We screen 11 films with (11-20) faces for an ionisation energy of 4.834 eV, allowing 0.040 eV, with sequential PBE+D3 calculations in VASP. All calculations use structures that we first relax with PBE. The table below gives the band gap of every candidate from earlier calculations.

```
candidate        crystal structure    film  band gap (eV)
Al3As2P(11-20)                P3m1   4.0 Å          2.042
Al2AsP(11-20)                  R3m   7.9 Å          1.278
Al2BiAs(11-20)                P3m1  10.7 Å          0.762
MgGeN2(11-20)                 P3m1   9.7 Å          0.704
GaInSbAs(11-20)               P3m1   4.4 Å          1.479
LaAgO2(11-20)                 R-3m   3.8 Å          2.757
MgCdTe2(11-20)                 R3m  13.9 Å          1.670
Si2GeC(11-20)                  R3m   3.6 Å          0.880
InAlN2(11-20)                 P3m1   6.7 Å          1.116
Ga2O3(11-20)                   R-3   7.6 Å          2.030
MgZnO2(11-20)                  R3m   9.8 Å          1.844
```

We select candidates using earlier results for films with (11-20) faces, in which a larger band gap mostly accompanies a higher ionisation energy. For Ga2O3(11-20), the first candidate, the calculation gives 7.728 eV. A smaller band gap should lower the result, so we calculate MgGeN2(11-20), with 0.704 eV, and find 4.847 eV. This crystal is therefore the one we look for, and the search ends.